Among 9 crystals of space group P1, which has a band gap of 5.647 eV, within 0.200 eV? We calculate the band gap for one candidate after another with HSE06 in VASP 6.6.1. The crystal structures were relaxed beforehand with LDA. Each candidate's mean atomic mass, known in advance, is given below.

| candidate | mean atomic mass (u) |
|---|---|
| Sc2CdS4 | 47 |
| ScAl6Ga3In2P12 | 42 |
| Y2Sc6AlInN10 | 36 |
| Zr2HfTiO8 | 45 |
| K2Li8TaNbO10 | 26 |
| HfSi2GeN4O2 | 40 |
| Sc2Al6Ga3InP12 | 39 |
| Pd2AsP3 | 63 |
| Pd2As3P | 78 |

For crystals of space group P1, earlier results indicate that the band gap is mostly smaller where the mean atomic mass is higher. The choice of candidates follows this trend.

A first calculation, for Sc2Al6Ga3InP12, yields a band gap of 2.382 eV.

The result is below target, so a lower mean atomic mass is called for. K2Li8TaNbO10 has 26 u and comes out at 5.729 eV.

This crystal is the one sought, and the search ends.